Maximum atomic spin moment across films that contain palladium: search for a target value

This search goes through 17 films that contain palladium, calculating the maximum atomic spin moment of each in turn with PBE in VASP 6.6.1, until one reaches 3.120 μB within 0.100 μB.

Each candidate's density of states near the Fermi level, known from earlier calculations, is shown in the table.

```
candidate,crystal structure,film,DOS within 0.2 eV of the Fermi level (states/eV per atom)
CoNi2Pd(010),C2/m,5.2 Å,1.5
Co2Pd3(001),–,"10 Å, Co at the surface",1.2
NiPd(10-10),R-3m,4.7 Å,1.7
FePd(110),P4/mmm,9.6 Å,0.9
Ni3Au3Pd2(111),–,"8 Å, Au at the surface",1.2
Ni5Pd(100),C2/m,18.6 Å,1.8
NiAg2Pd(110),Pmmm,9.1 Å,1.0
FePd3(111),Cu3Au type,6.7 Å,1.0
Co2PdPt(110),Pmmm,8.7 Å,1.3
Ni2PdPt(110),Pmmm,8.7 Å,1.6
Fe6CoPd(010),–,"8 Å, Pd at the surface",0.9
CoNi3Pd2(010),Amm2,7.5 Å,1.5
Ni3Pd2(110),I4/mmm,7.6 Å,1.7
MnZnPd2(110),Pmmm,6.7 Å,0.4
Co6Pd(100),C2/m,12.6 Å,1.1
Ni2Pd(11-20),–,"8 Å, Pd at the surface",1.9
Co4Pd(010),Immm,7.1 Å,1.2
```

For films that contain palladium, a higher density of states near the Fermi level has mostly gone with a smaller maximum atomic spin moment in earlier results. The choice is guided by that.

1. A first calculation, for Co2Pd3(001), returns 2.101 μB.
2. That is too low, so a crystal with a lower density of states near the Fermi level is next: FePd(110), whose density of states near the Fermi level is 0.9 states/eV per atom. It gives 3.140 μB.

With a result matching 3.120 μB, this crystal is the one looked for. It took two runs.